**Finding the share of Br replaced by I that gives CdSnBr4 (C2/m) a chosen lattice parameter a**

At which share of Br replaced by I does the lattice parameter a of CdSnBr4 (C2/m) come to 13.95 Å, within 0.04 Å? Calculations with rev-vdW-DF2 in VASP answer this. Runs are available only at the following settings: 0, 25, 50, 75 and 100 %.

At 75 %, the starting point, the result is 13.88 Å. That is too low. One run does not show which way to go, so a second run follows at 50 %. It gives 13.63 Å.

Since the result moved away from the target, the next run is made at 100 %, on the opposite side. It yields 14.08 Å. Between 75 % and 100 % there is no available setting, and neither of them comes within the tolerance of the target. The target, 13.95 Å, still lies between their two results. The closer of the pair is 75 %, at 13.88 Å, and a straight-line estimate places the target at about 84 %.